Our aim was to find a candidate among 12 crystals of space group P4/mmm with an elastic constant C11 within 10.0 GPa of 229.0 GPa. The calculations were done one crystal at a time in MACE with MACE-MPA-0.

Here are the mean nearest-neighbour distances of all the candidates, as found in earlier calculations.

```
candidate   mean nearest-neighbour distance (Å)
Nb4Cu3Ir                                 2.7843
Ca2CuBiO4                                2.2534
TiCdCo6C2                                2.0420
VCuSO2                                   2.1180
SrPdO2                                   2.2075
Ba2TaRuO6                                2.1784
HfCo2Ge                                  2.6116
Cs2SnPbCl6                               3.0665
La2InCu                                  3.2382
AlRuBi2O6                                2.0726
KTlI2                                    3.7393
Nb2AgRu                                  2.7887
```

For crystals of space group P4/mmm, a larger mean nearest-neighbour distance usually goes along with a lower elastic constant C11, based on earlier results. This helped us choose the next candidate.

We started with KTlI2, which gives 30.1 GPa. The value is below the target, so we picked Nb2AgRu, which has a smaller mean nearest-neighbour distance (2.7887 Å). Its result is 235.2 GPa. So this is the crystal we were looking for.